Among 11 crystals that contain fluorine, the aim is to find a crystal with a maximum zone-centre phonon frequency without LO shift of 286 cm⁻¹, within 10 cm⁻¹. Each candidate is calculated in turn, using PBEsol in the unnamed plane-wave code. As a starting point, the workflow draws on earlier calculations of the mean nearest-neighbour distance, listed here for every candidate.

```
candidate           mean nearest-neighbour distance (Å)
GaInF6 (R-3)                                     1.9207
BaZnF4 (Cmc2_1)                                  2.1057
PbClF (P4/nmm)                                   2.7022
TiF2 (fluorite)                                  2.2064
RbKAl2F8 (Cmmm)                                  1.9781
Sr2CaF6 (Immm)                                   2.3993
Rb4NbGaF12 (P-3m1)                               2.0957
RbSeCF3 (P2_1/c)                                 1.7281
Ba4ClF7 (Pm)                                     2.5943
Cs2PtBr3F3 (Fmm2)                                2.4593
CaF2 (Pmc2_1)                                    2.2499
```

Among crystals that contain fluorine, earlier results show that those with a larger mean nearest-neighbour distance mostly have a lower maximum zone-centre phonon frequency without LO shift. This guides the choice of the next candidate.

Beginning with TiF2, the workflow obtains a maximum zone-centre phonon frequency without LO shift of 365 cm⁻¹. With the last result too high, CaF2 is chosen next for its larger mean nearest-neighbour distance of 2.2499 Å. Its calculation gives 406 cm⁻¹. Against the rule of thumb, the result for CaF2 lies further from the target than before, so the mean nearest-neighbour distance does not account for everything. The search proceeds. Since the result lies above the target, a crystal with a larger mean nearest-neighbour distance is taken next: Sr2CaF6, at 2.3993 Å, which gives 346 cm⁻¹. From the last two points, a linear estimate suggests a mean nearest-neighbour distance of roughly 2.5487 Å. The candidate nearest to this is Ba4ClF7, with 2.5943 Å, and its result is 334 cm⁻¹. This is too high, so the next candidate should have a larger mean nearest-neighbour distance. The choice is PbClF, whose mean nearest-neighbour distance is 2.7022 Å, and it gives 287 cm⁻¹. This crystal is therefore the one the search was looking for, and the search ends after five runs.